**Finding the biaxial strain in the (001) plane that gives BaTiO3 (cubic perovskite) the wanted mean nearest-neighbour distance**

The question here is at which biaxial strain in the (001) plane the mean nearest-neighbour distance of BaTiO3 (cubic perovskite) reaches 2.1613 Å, within 0.0009 Å. I answer it with calculations using PET-OMAD-S in UPET 0.3.1. For reference, the settings that can be run are 0, +1, +2 and +3 %. Values in between cannot be computed directly.

At 0 % the result is 2.1519 Å. So far the result is too low. It is known that stretching a crystal usually moves its atoms apart. That points to +1 % as the next setting, and it gives 2.1552 Å. A linear estimate from the last two points puts the target near +2.8 %. I run at +3 %, the closest setting, and get 2.1637 Å. Linearly, the last two runs point to about +2.4 %. The run at +2 %, as close as the settings allow, gives 2.1592 Å. Result: no suitable setting. +2 % and +3 % are adjacent, and the target of 2.1613 Å falls between their values, though neither is within the tolerance. Of the two, +2 % is closer, giving 2.1592 Å. Linear interpolation suggests the target would be met at about +2.5 %.